HfC (rock salt): finding the biaxial strain in the (110) plane that gives a wanted in-plane stress

The aim here is to find the biaxial strain in the (110) plane at which HfC (rock salt) has an in-plane stress of 3.9 GPa, to within 0.5 GPa. The runs were done with PBE in VASP. Calculations are available only at the following settings: -1, -0.5, +0.5 and +1 %.

At +0.5 %, the starting point, the result is 2.7 GPa.

The value so far is too low. Since more stretching needs more tensile stress, the next setting to try is +1 %, which gives 5.2 GPa.

No setting reaches the target within the tolerance. The target of 3.9 GPa lies between the results for +0.5 % and +1 %, which are neighbours, but neither is close enough. The nearer one is +0.5 %, with 2.7 GPa. A straight line between the two results would hit the target at about +0.74 %.